The aim is to find the strain along [0001] under uniaxial stress at which LiGa2AgO4 (P3m1) attains a transverse strain of 0.700 %, to within 0.060 %. Calculations with PBEsol in VASP provide the answer. We restrict the runs to -2.4, -1.2, +1.2 and +2.4 %, and no intermediate settings are computed.

The first run, at +2.4 %, gives -0.563 %. The search now has a value that is too low. Because a crystal that is stretched in one direction usually shrinks across it, it turns to +1.2 %, and this run produces -0.301 %.

The linear estimate from the last two runs points to about -3.4 %. We run the nearest available setting, -2.4 %, and obtain 0.725 %. The value now falls within the tolerance, which ends the search after three runs.